We are given 11 crystals that contain oxygen. We look for one whose minimum direct gap equals 7.0 eV to within 0.2 eV. Each candidate is calculated separately with HSEsol in VASP 6.6.1. Before these calculations, all structures had been relaxed with PBE. For all candidates, the mean atomic mass is known in advance. The values are as follows.

| candidate | structure | mean atomic mass (u) |
|---|---|---|
| Ba3Ti2PbO9 | Amm2 | 57.3 |
| Sc2Si2O7 | C2/m | 23.5 |
| ZrHf3O8 | C222 | 62.9 |
| TaPb2BiO6 | Fm-3m | 90.0 |
| NaLaZr2O6 | Cmmm | 44.0 |
| Li3TaO4 | Pmn2_1 | 33.2 |
| ZrO2 | rutile | 41.1 |
| CaHfTeO2 | I4mm | 75.6 |
| SiO2 | P4_2/mnm | 20.0 |
| YAlBi2O6 | P4/mmm | 63.0 |
| MgHfO3 | R3c | 50.2 |

Among crystals that contain oxygen, a higher mean atomic mass mostly goes with a smaller minimum direct gap. This is known from earlier results. It helps us choose the next candidate.

1. Step 1: calculate YAlBi2O6. The result is 0.7 eV.
2. Too low. Next comes SiO2, with a lower mean atomic mass of 20.0 u. It yields 7.1 eV.

The value matches the target within the tolerance. This crystal is the one sought, found after two runs.